# Tuning the pressure of Zr (Pm-3m) by volume per atom

The aim is the volume per atom at which Zr (Pm-3m) has a pressure of -3.6 GPa, within 0.6 GPa. Runs with BLYP in the unnamed plane-wave code are used to find it. Runs are available only at 22.884, 23.924, 24.964, 27.044, 28.083 and 29.125 Å³.

At 24.964 Å³, the first result is 3.0 GPa. It is known that a smaller volume means a higher pressure. The value so far being too high, 29.125 Å³ was chosen next and gave -5.4 GPa. A straight line through the last two runs reaches the target at about 28.2 Å³. The nearest available setting, 28.083 Å³, gives -3.8 GPa. This meets the target of -3.6 GPa within the tolerance, and the search stops after three runs.